This search looks for the share of Rb replaced by Cs giving RbCl (rock salt) a volume per atom of 38.51 Å³, with a tolerance of 0.30 Å³. Each run is a PBEsol calculation in VASP 6.6.1. The set-up allows 0, 25, 50, 75 and 100 % only, so any answer has to come from one of these.

Starting at 25 %, the result is 36.80 Å³.

Too low so far. A second run at 0 % is needed to see which way to move. Result: 35.02 Å³.

By a linear estimate the target sits at about 49 %, so the next run is at the nearest available setting, 50 %. Result: 38.36 Å³.

Inside the tolerance, so no further runs are needed. Three runs in all.

The runs above are tabulated here in the sequence they were done.

| share replaced (%) | volume per atom (Å³) |
|---|---|
| 25 | 36.80 |
| 0 | 35.02 |
| 50 | 38.36 |